Matching a set surface energy within a group of films that contain tungsten

Calculations with PET-OMAD-S in UPET 0.3.1 search 10 films that contain tungsten for a surface energy of 0.498 J/m², within 0.080 J/m². One candidate is calculated at a time.

The table lists the candidates with their mean nearest-neighbour distance. The values come from earlier calculations.

| candidate | crystal structure | film | mean nearest-neighbour distance (Å) |
|---|---|---|---|
| VWO4(010) | Cmmm | 13.5 Å | 1.9049 |
| W2Mo3(100) | C2/m | 19.4 Å | 2.6494 |
| TiWO5(100) | Pmn2_1 | 7.6 Å | 1.7848 |
| NbWO4(100) | Cmmm | 3.5 Å | 1.9480 |
| Ti2TaW3(11-20) | P3m1 | 4.5 Å | 2.5530 |
| WSi2(100) | I4/mmm | 6.5 Å | 2.5496 |
| CuW(110) | P4/mmm | 7.5 Å | 2.5431 |
| WMo3N2(100) | Imm2 | 4.2 Å | 2.0586 |
| W2MoSi6(010) | Immm | 7.9 Å | 2.5463 |
| TiWO4(100) | Cmmm | 10.0 Å | 1.9038 |

Earlier results for films that contain tungsten show that those with a larger mean nearest-neighbour distance mostly have a higher surface energy. This trend guided the choice of candidates.

The search begins with Ti2TaW3(11-20), which gives 2.663 J/m². This exceeds the target. TiWO5(100) is chosen next, since its mean nearest-neighbour distance of 1.7848 Å is smaller. The result is 0.518 J/m². This crystal is the one sought. The search needed two runs in total.